The target is a maximum zone-centre phonon frequency without LO shift of 662 cm⁻¹, within 20 cm⁻¹, among 12 crystals of three elements. Each candidate is calculated separately with PBE in VASP 6.6.1. Earlier calculations give the volume per atom of each candidate:

```
candidate                  volume per atom (Å³)
CaTaO3 (cubic perovskite)                  13.0
B4Sb3P (P-43m)                             16.5
ScTaO4 (Cmmm)                              12.2
Al3As2P (Imm2)                             22.6
NaAu3O2 (P-3m1)                            22.2
CuAg2Sn (Pmmn)                             17.9
Rb2PtF6 (P-3m1)                            17.6
GeSnSe2 (R-3m)                             25.2
PdMoGe (P4/nmm)                            16.2
Ti4C3N (Pm-3m)                             10.0
Nb2CN (P-3m1)                              11.0
Ag2AuSn (P3m1)                             20.1
```

Among crystals of three elements, a larger volume per atom mostly goes with lower values of maximum zone-centre phonon frequency without LO shift, according to earlier results. The search uses this.

1. The search starts with ScTaO4: 792 cm⁻¹.
2. The value is too high, so PdMoGe is tried next for its larger volume per atom of 16.2 Å³. It gives 212 cm⁻¹.
3. A straight line through the last two results puts the target at a volume per atom of about 13.1 Å³. Of the crystals left, CaTaO3 comes nearest (13.0 Å³), and it gives 649 cm⁻¹.

This is the crystal that was looked for, and the search ends.